To find which of 12 films with (10-11) faces reaches an ionisation energy of 6.94 eV (within 0.10 eV), I ran r2SCAN in VASP 6.6.1 on one candidate after another. For the structures I used PBEsol relaxations done in advance, with a different method from the one used here. The table below lists the band gap of every candidate, as known from earlier calculations.

```
candidate        crystal structure                     film  band gap (eV)
MgGeO3(10-11)                  R-3                    8.2 Å            2.9
TiO2(10-11)                 P3_121                    7.8 Å            3.8
Li2ZrN2(10-11)               P-3m1                    7.5 Å            1.3
B6As(10-11)                   R-3m                    9.7 Å            0.3
La2O3(10-11)                 P-3m1                   11.8 Å            1.3
GaInO3(10-11)                  R-3                    8.6 Å            1.7
TeSe2(10-11)                     –  10 Å, Se at the surface            0.3
TiZnO3(10-11)                  R-3                    8.4 Å            3.1
SrAl2Si2(10-11)              P-3m1                    6.5 Å            0.2
Ge(10-11)                 P6_3/mmc         10.7 Å, H-capped            0.9
Si(10-11)                 P6_3/mmc         10.3 Å, H-capped            1.1
TeS2(10-11)                      –   10 Å, S at the surface            0.5
```

Earlier results for films with (10-11) faces suggest that the ionisation energy is mostly higher when the band gap is larger. That guided my choice. I began with B6As(10-11). Its ionisation energy comes out at 5.61 eV. To bring the value up, Li2ZrN2(10-11) is chosen for its larger band gap (1.3 eV). Result: 3.43 eV. That result for Li2ZrN2(10-11) goes against the trend, so the band gap alone doesn't decide it. I continued from this point. To bring the value up, TiO2(10-11) is chosen for its larger band gap (3.8 eV). Result: 8.25 eV. Fitting a straight line to the last two results, the target should be at a band gap of roughly 3.1 eV. The closest remaining candidate is TiZnO3(10-11) (3.1 eV), which gives 6.97 eV. This crystal is the one I was searching for.